Among 10 gallium-doped crystals, we look for one whose substitution energy comes to 0.70 eV, allowing 0.04 eV. The substitution energy is obtained with PBEsol in VASP, candidate by candidate. Values of the change in volume per atom, known from earlier calculations, are available for all candidates and are gathered below.

\begin{tabular}{lrrr}
\hline
candidate & crystal structure & defect & change in volume (\%) \\
\hline
ZnCd3Te4 & P-43m & Ga-doped, cell of 32 atoms & 1.36 \\
Ti4AlSbC2 & P-6m2 & Ga-doped, cell of 32 atoms & -0.26 \\
CdSnO3 & Pnma & Ga-doped, cell of 40 atoms & -0.04 \\
Cr2CdO4 & spinel & Ga-doped, cell of 28 atoms & -2.15 \\
In2S3 & P6\_1 & Ga-doped, cell of 30 atoms & -1.54 \\
HgPtSn & half-Heusler & Ga-doped, cell of 24 atoms & 0.86 \\
Si5GeSn2 & Cmm2 & Ga-doped, cell of 32 atoms & 0.32 \\
SiGeO4 & I4\_1md & Ga-doped, cell of 36 atoms & 0.73 \\
Al2Cu & P-3m1 & Ga-doped, cell of 27 atoms & 0.01 \\
In3SbAs2 & Cm & Ga-doped, cell of 24 atoms & -1.68 \\
\hline
\end{tabular}

Within gallium-doped crystals, earlier results show the substitution energy mostly rising as the change in volume per atom does, so that a larger change in volume per atom points to a higher substitution energy. This guides the selection.

Calculated first, Ga-doped SiGeO4 has a substitution energy of 1.31 eV.

The result lies above the target. The next candidate therefore has a smaller change in volume per atom, namely Ga-doped Ti4AlSbC2 at -0.26 %, and gives -0.25 eV.

Drawing a straight line through the last two points, one expects the target at a change in volume per atom of roughly 0.34 %. The nearest remaining crystal is Ga-doped Si5GeSn2, with 0.32 %, which yields 0.04 eV.

In this case the search yields no crystal that meets the requirement. According to the calculations and the rule that directed the choice of candidates, the change in volume per atom sought lies between 0.32 % and 0.73 %. None of the untried crystals has a value there. The closest of the results, 1.31 eV, was obtained for Ga-doped SiGeO4 in the course of three runs.